**Step by step: choosing the biaxial strain in the (0001) plane for a wanted volume per atom in MgCdS2 (R3m)**

For MgCdS2 (R3m), we looked for the biaxial strain in the (0001) plane at which the volume per atom was 23.89 Å³, give or take 0.05 Å³. We ran PBEsol in VASP 6.6.1 at one setting after another. We restricted ourselves to -2, -1, 0, +1 and +2 %, because no calculations could be carried out at any other setting.

We started at -1 % and got 23.38 Å³. At this point the value was too low. We knew that stretching a crystal usually gives it more volume, so we chose 0 % as the next setting, on the side that this pointed to. It gave 23.64 Å³.

A straight line through the last two runs reached the target at about +1.0 %. The nearest setting available was +1 %, which gave 23.90 Å³. This was within the tolerance, so the search stopped here.

The table below lists all the runs described above, in the order in which they were made.

```
strain (%)  volume per atom (Å³)
-1                         23.38
0                          23.64
1                          23.90
```